# Crystals of space group R3m that contain phosphorus screened for a target effective electron mass

Among 9 crystals of space group R3m that contain phosphorus, one with an effective electron mass of 0.085 mₑ to within 0.010 mₑ was sought. Candidates were calculated one at a time with LDA in CP2K. Structural relaxation had been carried out separately with r2SCAN, prior to the calculations reported here.

For reference, the table below lists the band gap of all candidates, taken from earlier calculations.

| candidate | band gap (eV) |
|---|---|
| Ga5As4P | 0.4 |
| AlGa2In2P5 | 0.6 |
| Al5As4P | 1.4 |
| Al3GaInP5 | 1.1 |
| Ga7As5P2 | 0.5 |
| Al7As5P2 | 1.4 |
| Al7As6P | 1.5 |
| AlGa4P5 | 1.5 |
| Al3Ga2P5 | 1.5 |

The choice of candidates was guided by earlier results for crystals of space group R3m that contain phosphorus, in which those with a larger band gap mostly show a larger effective electron mass. First in line is Al3GaInP5, yielding 0.352 mₑ. Too high. A crystal with a smaller band gap is chosen, Ga5As4P (0.4 eV), and gives 0.030 mₑ. From a straight line through the two most recent results, the target corresponds to a band gap of roughly 0.5 eV. The nearest remaining candidate, Ga7As5P2 (0.5 eV), gives 0.037 mₑ. Since the value is below the target, the next choice is AlGa2In2P5, whose band gap is larger at 0.6 eV. The result is 0.082 mₑ. The search thus ends with this crystal, which meets the target within the tolerance.